## Locating a specified longitudinal speed of sound among crystals of space group P4/mmm

The task is to find which of 11 crystals of space group P4/mmm has a longitudinal speed of sound of 4.776 km/s, within 0.100 km/s. The longitudinal speed of sound is calculated for one candidate at a time with PET-OMAD-S in UPET. The table below gives the known mean atomic mass for every candidate.

| candidate | mean atomic mass (u) |
|---|---|
| LiLaAg2 | 90 |
| CuRe | 125 |
| MgZnCu6 | 59 |
| ScTiRu2 | 74 |
| GeSnS2 | 64 |
| NaScPd2 | 70 |
| GaPt6Pb | 181 |
| Ba2TiMoO6 | 51 |
| NbAlRu2 | 81 |
| Cs2AgSbI6 | 126 |
| TiAlC2 | 25 |

In crystals of space group P4/mmm, the longitudinal speed of sound is mostly lower when the mean atomic mass is higher, as earlier results show. The search uses this trend to pick candidates. The first run, for LiLaAg2, yields a longitudinal speed of sound of 3.106 km/s. With the value too low, MgZnCu6 follows, with a lower mean atomic mass of 59 u. It yields 4.813 km/s. With this value inside the tolerance, the crystal is the one sought, and the workflow finishes after two runs.